# Reaching a chosen mean nearest-neighbour distance in AlGeP (P3m1) by adjusting the thickness of a film with (11-20) faces

For AlGeP (P3m1), the thickness of a film with (11-20) faces giving a mean nearest-neighbour distance of 2.311 Å within 0.002 Å is sought through r2SCAN calculations in VASP. The accessible settings are limited to 3.9, 5.9, 7.8 and 9.8 Å.

We start at 5.9 Å and obtain 2.349 Å. This is too high, and one run does not indicate the direction, so a second run at 9.8 Å follows. It gives 2.357 Å. Reversing direction, we run at 3.9 Å and obtain 2.310 Å. The result agrees with the target of 2.311 Å within the tolerance, and the search is complete.

In order of execution, the calculations discussed above are as follows.

```
thickness (Å)	mean nearest-neighbour distance (Å)
5.9	2.349
9.8	2.357
3.9	2.310
```